We wish to know the biaxial strain in the (0001) plane at which the maximum zone-centre phonon frequency without LO shift of Ta2Nb3N5 (P-6m2) comes to 632.2 cm⁻¹, give or take 2.0 cm⁻¹. Calculations with r2SCAN, carried out in the unnamed code, will settle the question. It should be borne in mind that the computations are limited to -2.25, -1.5, -0.75 and 0 %.

Starting at 0 %, the result is 627.7 cm⁻¹. With the first run made at a limit of the range and its value too low, settings on only one side are left for consideration. -1.5 % is selected next. The result is 649.1 cm⁻¹.

Since the target falls between the values found at -1.5 % and 0 %, we try -0.75 %, which sits between them, and obtain 638.4 cm⁻¹. The search therefore ends without a setting that satisfies the tolerance. Settings -0.75 % and 0 % are neighbours and their results bracket 632.2 cm⁻¹, yet both miss it by too much. The best we can offer is 0 %, with 627.7 cm⁻¹, and a linear estimate puts the target at about -0.32 %.